# Search over share of Li replaced by Na for a given density of Li2O (antifluorite)

This search varies the share of Li replaced by Na for Li2O (antifluorite). The target density is 2.418 g/cm³, within 0.020 g/cm³. Each run is a calculation with PET-OMAD-S in UPET 0.3.1. Runs are possible only at 0, 37.5, 50, 75 and 100 %.

At 50 %, the first run gives 2.218 g/cm³.
The value so far is too low. A second run follows at 37.5 %, to see which way to go. Result: 2.200 g/cm³.
The last step went the wrong way. The next run is at 75 %, on the other side. It gives 2.313 g/cm³.
The last step went the right way, but not far enough. The next run is at 100 %. It gives 2.420 g/cm³.
This matches 2.418 g/cm³ within the tolerance. The search stops after four runs.